At which strain along [100] under uniaxial stress does the volume per atom of Ba2SrTi3O9 (P4/mmm) reach 12.475 Å³, within 0.007 Å³? Calculations with rigid-ion Morse in LAMMPS 22 Jul 2025 answer this. Only the settings -4.5, -3, -1.5 and 0 % are available for calculation.

Starting at 0 %, we get 12.575 Å³. The value so far is too high. Since stretching a crystal usually gives it more volume, the next run moves to -1.5 %, which gives 12.524 Å³. A linear estimate places the target around -2.9 %. We take the nearest setting, -3 %, and obtain 12.479 Å³. The value falls inside the tolerance around the target, which ends the search after three runs.